Looking among 13 films that contain nitrogen for a minimum direct gap of 1.7 eV within 0.1 eV. Minimum direct gap is calculated for one candidate at a time, with PBEsol in Quantum ESPRESSO 7.5.

Mean nearest-neighbour distance for each candidate, from earlier calculations:

| candidate | crystal structure | film | mean nearest-neighbour distance (Å) |
|---|---|---|---|
| GaIn3N4(010) | Cm | 8.6 Å | 2.0131 |
| GaBN2(11-20) | R3m | 4.3 Å | 1.5870 |
| Sr3CrN3(0001) | P6_3/m | 10.4 Å | 2.0906 |
| Sr2IN(11-20) | R-3m | 7.9 Å | 2.6405 |
| Ti2N2O(010) | Cmc2_1 | 9.0 Å | 1.8101 |
| Hf2AgN3(11-20) | R-3m | 6.5 Å | 2.0232 |
| Ga2In2SbAsN2(11-20) | – | 7 Å, Sb at the surface | 2.1680 |
| Si2GeN4(010) | P2_1/m | 6.0 Å | 1.6914 |
| InN(110) | zinc blende | 8.8 Å | 2.1107 |
| InAlN2(110) | I-42d | 6.6 Å | 1.9026 |
| Na2LiN3O6(010) | Imm2 | 5.1 Å | 1.5270 |
| Sc3InN4(100) | I4/mmm | 6.8 Å | 2.1984 |
| Ga2InN3(100) | Cmc2_1 | 5.0 Å | 1.9034 |

In earlier results for films that contain nitrogen, the minimum direct gap is mostly smaller when the mean nearest-neighbour distance is larger. This is used to pick candidates.

Beginning with Sc3InN4(100), the result is 1.3 eV. The value lies below the target, and a candidate with a smaller mean nearest-neighbour distance is taken: Hf2AgN3(11-20) (2.0232 Å), which gives 1.7 eV. This crystal lies within tolerance of the target, and the search is complete.